### Finding the pressure at which CoSn (P6/mmm) reaches a set lattice parameter c

This search looks for the pressure at which the lattice parameter c of CoSn (P6/mmm) equals 4.045 Å within 0.008 Å. Each run is an optB88-vdW calculation in VASP. Only the following settings can be used for a run: 0, 5, 10 and 20 GPa.

My first run is at 0 GPa and gives 4.206 Å. The value so far is too high. Since pressure usually shortens the lattice parameters, I moved to 5 GPa, which gave 4.157 Å. A linear estimate from the last two runs puts the target near 16.4 GPa, so I run at 20 GPa, the closest setting available. It gives 4.046 Å. With that, the target is met and no further runs are needed.